# Selecting from crystals of space group R-3 that contain oxygen by band gap

Target: a band gap of 2.40 eV, within 0.10 eV, among 12 crystals of space group R-3 that contain oxygen. Candidates are computed one by one using HSE06@PBE in GPAW. The geometries come from an earlier PBE relaxation. Candidates and their mean atomic mass, known beforehand:

```
candidate  mean atomic mass (u)
AlGa3O6                      33
Sr2LaRuO6                    51
SrSnB2O6                     32
Li2IrReO6                    49
ZrZnB2O6                     27
KSbO3                        42
Na2TaNbO6                    42
Y6TeO12                      45
ZrCdB2O6                     32
ZrHgB2O6                     41
NaBiO3                       56
Tl6WO6                      116
```

For crystals of space group R-3 that contain oxygen, earlier results mostly pair a higher mean atomic mass with a smaller band gap, and this guides the search.

First up is SrSnB2O6: 5.36 eV. Too high. Next is NaBiO3, with the higher mean atomic mass of 56 u, giving 2.40 eV. The result is within tolerance, so this is the crystal sought, and the search ends after two runs.